In this part I wanted to find out at which biaxial strain in the (001) plane the strain normal to the plane of In3As2P (Pmm2) reaches -1.82 %, within 0.20 %. To answer this I ran calculations with r2SCAN in the unnamed code. The settings available to me were -2, -1, +1 and +2 %, and no others.

I started at +1 % and got -1.10 %.
The value so far was too high. Since a crystal that is stretched in a plane usually gets thinner across it, I moved to +2 %, which gave -2.23 %.
So the search ended here. The settings +1 % and +2 % are next to each other, and their results bracket -1.82 % without either being close enough. I report +2 % as the closest, with -2.23 %. Drawing a straight line between the two results, I estimate that the target would be reached at about +1.6 %.